We want to find the strain along [010] under uniaxial stress at which SrHf2PbO6 (Amm2) has a volume per atom of 13.773 Å³, within 0.010 Å³. The runs are done with PET-OMat-S+D3(BJ) in UPET. Keep in mind that calculations are available only at -2.4, -1.6, -0.8 and 0 %, so the answer has to be one of these settings.

A first run at 0 % gives 13.905 Å³. So far the result is too high. Recall that stretching a crystal usually gives it more volume. Following that, we try -1.6 % next and obtain 13.771 Å³. That is within the tolerance, which ends the search after two runs. The exact target of 13.773 Å³ would lie at about -1.576 %, according to an interpolation between the runs.